# Tuning the strain normal to the plane of Mg2C3 (Pnnm) by biaxial strain in the (001) plane

The biaxial strain in the (001) plane required for Mg2C3 (Pnnm) to have a strain normal to the plane of 1.842 %, within a tolerance of 0.200 %, is found through a series of PBEsol calculations in VASP 6.6.1. Calculations are available only at the settings -2, -1, +1 and +2 %.

At +1 %, the initial run gives -0.808 %. It is known that a crystal that is stretched in a plane usually gets thinner across it. As the result so far is too low, the search moves to -1 %, where the value is 0.914 %.

A straight line through the last two runs reaches the target at about -2.1 %. The nearest available setting is -2 %, which gives 1.926 %. The result therefore matches the target of 1.842 % within the tolerance, and no further runs are needed.

The table below collects the runs described above in chronological order.

```
strain (%)	normal strain (%)
1	-0.808
-1	0.914
-2	1.926
```